This record covers a search among 13 films with (101) faces for an electron affinity of 5.088 eV within 0.100 eV. The electron affinity of each candidate was calculated individually, using PBEsol in VASP 6.6.1.

The table below records the band gap of each candidate, as obtained in earlier calculations.

<table>
<tr><th>candidate</th><th>crystal structure</th><th>film</th><th>band gap (eV)</th></tr>
<tr><td>Ti2SeO3(101)</td><td>–</td><td>10 Å, Se at the surface</td><td>0.87</td></tr>
<tr><td>BaZn2P2(101)</td><td>I4/mmm</td><td>7.6 Å</td><td>0.65</td></tr>
<tr><td>TlS(101)</td><td>I4/mcm</td><td>10.2 Å</td><td>1.02</td></tr>
<tr><td>MgF2(101)</td><td>rutile</td><td>12.8 Å</td><td>6.07</td></tr>
<tr><td>Bi2TeO2(101)</td><td>I4/mmm</td><td>11.4 Å</td><td>0.57</td></tr>
<tr><td>Ba3Zn6As4P2(101)</td><td>–</td><td>12 Å, P at the surface</td><td>0.40</td></tr>
<tr><td>GdNbO4(101)</td><td>I4_1/a</td><td>14.2 Å</td><td>2.93</td></tr>
<tr><td>Sc2BiSBrO3(101)</td><td>–</td><td>7 Å, S at the surface</td><td>2.90</td></tr>
<tr><td>LiMgN(101)</td><td>P4_2/mmc</td><td>8.6 Å</td><td>1.16</td></tr>
<tr><td>BiAsTeO2(101)</td><td>–</td><td>8 Å, As at the surface</td><td>0.74</td></tr>
<tr><td>SiO2(101)</td><td>rutile</td><td>6.8 Å</td><td>4.42</td></tr>
<tr><td>PtS(101)</td><td>P4_2/mmc</td><td>9.0 Å</td><td>0.30</td></tr>
<tr><td>SnF2(101)</td><td>P4_12_12</td><td>8.6 Å</td><td>3.39</td></tr>
</table>

For films with (101) faces, earlier results indicated that the electron affinity was mostly smaller where the band gap was larger. The search made use of this.

Run one was done for SiO2(101) and gave 2.709 eV. With the result too low, the search moved to a smaller band gap: Ba3Zn6As4P2(101) (0.40 eV), which gave 3.963 eV. To bring the value up, a smaller band gap was needed. PtS(101), at 0.30 eV, was calculated and returned 5.124 eV. The requirement was met, and no further crystals were examined.